For KCaCO3F (P-6m2), we search for the biaxial strain in the (0001) plane that yields a minimum direct gap of 4.611 eV, allowing a deviation of 0.004 eV. Each trial is a calculation with vdW-DF-cx in SIESTA. It should be kept in mind that the geometries come from a prior relaxation with r2SCAN. Runs can be made at -2, -1, 0, +1 and +2 %, but not at values in between or beyond these.

At 0 %, the initial run gives a value of 4.583 eV. This is too low, and a single run does not tell us which way to move, so a second run is made at +1 %. It gives 4.560 eV.

If the last two results are joined by a straight line, the target falls at about -1.2 %. The closest setting on offer is -1 %, which gives 4.600 eV. Drawing a straight line through the two latest results, we expect the target near -1.6 %. We therefore run at -2 %, the closest setting available, and obtain 4.610 eV. This lies within the tolerance of the target, so the search ends here.

The table below lists all of the runs described above, in the order in which they were made.

```json
[
  {"strain (%)": 0, "minimum direct gap (eV)": 4.583},
  {"strain (%)": 1, "minimum direct gap (eV)": 4.560},
  {"strain (%)": -1, "minimum direct gap (eV)": 4.600},
  {"strain (%)": -2, "minimum direct gap (eV)": 4.610}
]
```